Which of 13 crystals that contain potassium has a shear modulus of 98.39 GPa, within 4.00 GPa? The shear modulus is calculated with SevenNet-l3i5 in SevenNet 0.13.0, one candidate at a time. Each candidate's volume per atom is already known from past calculations. The table gathers them in one place.

```
candidate           volume per atom (Å³)
KCuCl2 (P4/mmm)                    24.16
RbKFe4As4 (Cmmm)                   20.50
RbKMg2F6 (P4/mmm)                  13.70
KSn2BiO6 (Amm2)                    14.14
KAgMo2C2 (P-6m2)                   16.20
KBiF4 (R-3m)                       17.72
KLaTi2O6 (Fm-3m)                   12.16
CsKHCl (P4mm)                      34.08
K2Mg2SbAs (Imma)                   30.46
CsKSn2Br6 (P4/mmm)                 40.34
K2TaNbS6 (P4/mmm)                  23.09
KLiTa2O6 (Cmmm)                    12.71
RbKNb2O6 (P4/mmm)                  13.55
```

Earlier results for crystals that contain potassium show a pattern. Those with a larger volume per atom mostly have a lower shear modulus. That helps steer the search. We start with KAgMo2C2. The calculation gives 36.53 GPa. That is too low, so the next candidate should have a smaller volume per atom. The choice is KLaTi2O6, whose volume per atom is 12.16 Å³. It gives 96.60 GPa. The result falls within the tolerance. This is the crystal the search set out to find.